Using PBE in VASP, we calculate the maximum zone-centre phonon frequency without LO shift of 13 crystals that contain calcium one by one until one reaches 264 cm⁻¹ within 20 cm⁻¹. Known volume per atom of the candidates, from earlier calculations:

```
candidate   structure  volume per atom (Å³)
Ca2ZnPt          Amm2                 24.85
CaPtF6            R-3                 16.04
CsCaBr3      P6_3/mmc                 40.02
Ca2TiGeO6          R3                 12.24
BaCaHf2O6      P4/mmm                 14.31
CaZnO2          P-6m2                 14.40
Ca4As2O        I4/mmm                 23.08
CaB6            Pm-3m                 10.20
Ca3Ag3SbP2        P-6                 21.88
CaTiSeO2       P4/mmm                 16.16
CaSnBi2O6         R-3                 15.62
Ca3Se2S         P-6m2                 25.69
CaTiO3            R-3                 12.44
```

In earlier results for crystals that contain calcium, the maximum zone-centre phonon frequency without LO shift is mostly lower where the volume per atom is larger. This is used to pick candidates. We start with CaTiSeO2. Its maximum zone-centre phonon frequency without LO shift comes out as 387 cm⁻¹. Above target. The next candidate, Ca4As2O, has a larger volume per atom of 23.08 Å³ and gives 408 cm⁻¹. The result for Ca4As2O runs against the rule of thumb, showing that volume per atom is not the only factor. We continue. Since the value is too high, we pick Ca3Se2S, whose volume per atom is larger at 25.69 Å³. The result is 278 cm⁻¹. This is the crystal that was looked for, and the search ends.